**Candidates among crystals of space group Pm with a prescribed minimum direct gap**

Which of 8 crystals of space group Pm has a minimum direct gap of 3.96 eV, within 0.06 eV? The minimum direct gap is calculated for one candidate at a time, with r2SCAN+D3(BJ) in VASP. The structures used here were obtained beforehand by relaxation with PBE. The candidates are listed below together with their known mean atomic mass.

| candidate | mean atomic mass (u) |
|---|---|
| Al3InSb2P2 | 63 |
| Al4Te2SeS | 59 |
| Ga4Te2SeS | 81 |
| Al2BAsN4 | 24 |
| ZnAl6SnN8 | 29 |
| In4Te2SeS | 103 |
| Si2GeN4 | 26 |
| SiGe5N8 | 36 |

Earlier results for crystals of space group Pm show that those with a higher mean atomic mass mostly have a smaller minimum direct gap. This was used to guide the choice of candidates.

1. The calculation for the first candidate, Ga4Te2SeS, yields 1.46 eV.
2. The last value lies below the target. Moving to a lower mean atomic mass, Si2GeN4 (26 u) is calculated, and 4.00 eV is obtained.

The target of 3.96 eV is matched within the tolerance by this crystal, and the search was closed after two runs.